My goal was to find, among 12 crystals that contain aluminium, one whose bulk modulus comes to 198.14 GPa within 7.00 GPa. I ran PET-OMAD-S calculations in UPET for one candidate at a time.

The table below lists the volume per atom of each candidate, which I took from earlier calculations.

```
candidate           volume per atom (Å³)
AlIn4SbAs4 (I-4)                  28.146
TiAlRu2 (Heusler)                 13.625
TiAl3N4 (Pm-3m)                    8.607
Al2Ru3Si (P-3m1)                  12.755
AlGaBi2 (P4/mmm)                  24.817
Al4SbP2N (Pmm2)                   18.750
YAlInN3 (P-3m1)                   11.691
Al6Ga4InBSb12 (Cm)                28.174
ScAl2N3 (I-4m2)                   11.645
HfAlPd2 (P6_3/mmc)                16.543
AlGa2In2N5 (C222)                 12.722
Zr5HfAl2N2 (Amm2)                 16.961
```

For crystals that contain aluminium, previous results suggest that a larger volume per atom tends to mean a lower bulk modulus, and I picked candidates accordingly.

The first crystal I calculated was AlIn4SbAs4, which gave 52.72 GPa.

That was too low. I tried TiAlRu2 next, with a volume per atom of 13.625 Å³, which is smaller, and found 202.96 GPa.

So this one fits, and I did not need to look further.